Calculations with r2SCAN in VASP 6.6.1 were used to find the pressure that brought the mean nearest-neighbour distance of Mo5SiB2 (I4/mcm) to 2.275 Å, within 0.001 Å. Only the settings 0, 2.5, 5, 7.5 and 10 GPa were available for runs.

First run at 0 GPa: 2.296 Å.

The value so far was too high. Since pressure usually brings the atoms closer together, the next run used 5 GPa, on the side this pointed to, and gave 2.284 Å.

Still short of the target after a step in the right direction, so the setting was moved on to 10 GPa. Result: 2.275 Å.

This result was close enough to the target of 2.275 Å, within the tolerance, and the search was finished.